## The biaxial strain in the (100) plane at which ZrTi2N2O (I4mm) reaches the wanted mean nearest-neighbour distance

The question was which biaxial strain in the (100) plane brings the mean nearest-neighbour distance of ZrTi2N2O (I4mm) to 2.140 Å, give or take 0.001 Å. I answered it with RPBE runs in SIESTA. We can only run it at 0, +0.5, +1 and +1.5 %.

I began with a run at 0 %. It came out at 2.135 Å. The value so far is too low. We know that stretching a crystal usually moves its atoms apart. So I tried +1 % next. It gives 2.144 Å.

A linear estimate from the last two runs puts the target near +0.56 %. I used +0.5 %, the closest setting available. The result was 2.140 Å. This lies within the tolerance of the target. The search took three runs.